Target: a maximum zone-centre phonon frequency without LO shift of 495 cm⁻¹ within 20 cm⁻¹, among 9 crystals that contain boron. Each candidate was calculated individually with MACE-MPA-0 using MACE.

For each candidate, the mean nearest-neighbour distance is available from earlier calculations and is given in the following table.

| candidate | structure | mean nearest-neighbour distance (Å) |
|---|---|---|
| GaInBSb3 | Cm | 2.5203 |
| BSbO4 | P6_422 | 1.5465 |
| MoB | Cmcm | 2.0864 |
| MnCrB7C | Pm | 1.7718 |
| AlGa2BSb4 | Cm | 2.4997 |
| SrAl2B2S7 | R32 | 1.9957 |
| InGeB4 | Pmmm | 2.0715 |
| Al4B4Sb5As3 | P3m1 | 2.3403 |
| Zn2Co6BN | P4/mmm | 2.0191 |

Earlier results for crystals that contain boron show that those with a larger mean nearest-neighbour distance mostly have a lower maximum zone-centre phonon frequency without LO shift. This trend guided the choice of candidates. The search starts with BSbO4, which gives 975 cm⁻¹. To lower the result, a candidate with a larger mean nearest-neighbour distance was selected: Al4B4Sb5As3, with 2.3403 Å. It gives 500 cm⁻¹. The result matches the target of 495 cm⁻¹ within the tolerance, so this is the crystal sought.